# Search over biaxial strain in the plane normal to [111] for the shortest interatomic distance of SnTe (rock salt)

Target for SnTe (rock salt): shortest interatomic distance of 3.168 Å, tolerance 0.001 Å. The setting varied is biaxial strain in the plane normal to [111]. Calculations use r2SCAN in the unnamed plane-wave code. The grid of settings is fixed at -2.5, -2.08, -1.67, -0.83, -0.42 and 0 %, so every run has to use one of these.

Starting at 0 %: 3.185 Å. As stretching a crystal usually moves its atoms apart, a value that is too high calls for a step toward -0.83 %. That run gives 3.176 Å. Straight-line estimate: -1.57 %. Next run at -1.67 %, the nearest available, returns 3.167 Å. This result is close enough to 3.168 Å, and the search ends.